The target is a Fermi velocity of 6.261 ×10⁵ m/s for MoP (WC type), with a tolerance of 0.050 ×10⁵ m/s. The biaxial strain in the (0001) plane is varied between runs, each calculated with PBE in Quantum ESPRESSO. At settings other than -2, -1, 0, +1 and +2 %, no runs could be done.

The first run, at 0 %, gives 5.978 ×10⁵ m/s. As the value is too low and its dependence on the setting is not yet known, a second calculation is performed at +1 %. It yields 5.692 ×10⁵ m/s. By a linear estimate based on the last two runs, the target lies at about -1.0 %. The next run is therefore at -1 %, with the result 6.240 ×10⁵ m/s. The deviation from the target is now within the tolerance, and the search is concluded.